# Setting the density of Na6CS (Pmmm) by pressure

For Na6CS (Pmmm), we look for the pressure that brings the density to 1.61 g/cm³, to within 0.01 g/cm³, using PBEsol calculations in SIESTA. For this, the options are 0, 1.5, 3 and 4.5 GPa, with nothing outside that list.

First up is 0 GPa, giving 1.43 g/cm³. 1.5 GPa comes next, because the value is too low and pressure raises the density. This run gives 1.52 g/cm³. A linear estimate from the last two runs points to about 3.0 GPa. The closest setting we can use is 3 GPa, and it gives 1.61 g/cm³. That falls within tolerance, which finishes the search in three runs.

The table that follows gathers the runs described above, listed in the order they were made.

```
pressure (GPa),density (g/cm³)
0,1.43
1.5,1.52
3,1.61
```